Calculations with PBE+U (unnamed code) were used to establish which strain along [100] under uniaxial stress brings the mean nearest-neighbour distance of Li2ZnSeO (P4/mmm) to 2.1653 Å, with a tolerance of 0.0010 Å. Only the settings -1.2, 0, +1.2 and +2.4 % were accessible in the calculations.

At 0 %, the initial value is 2.1606 Å. It is known that stretching a crystal usually moves its atoms apart. With the current value too low, +2.4 % is chosen next and yields 2.1697 Å. Next, +1.2 % is chosen as the available setting nearest to +1.2 %, where a straight line through the last two results meets the target. It gives 2.1651 Å. Since this is within the tolerance, no further runs are needed, and the search is complete after three runs.